At what biaxial strain in the (0001) plane does the maximum zone-centre phonon frequency without LO shift of In6As5P (P3m1) come to 330.35 cm⁻¹, within 0.80 cm⁻¹? I answered this with GFN1-xTB calculations in tblite. For this part of the report, the only settings that could be modelled were -2.4, -1.2, 0, +1.2 and +2.4 %.

The search began with a run at 0 %, giving 335.19 cm⁻¹.

This is too high, and one run does not show which way to go, so a second run was made at -2.4 %. It gives 345.07 cm⁻¹.

A linear estimate based on the last two runs gives about +1.2 %. The nearest available setting is +1.2 %, and there the result is 332.57 cm⁻¹.

The last two runs, joined by a straight line, point to about +1.8 %. At +2.4 %, the closest setting to that, the value is 329.96 cm⁻¹.

The result is within the tolerance of the target, so the search finished after four runs.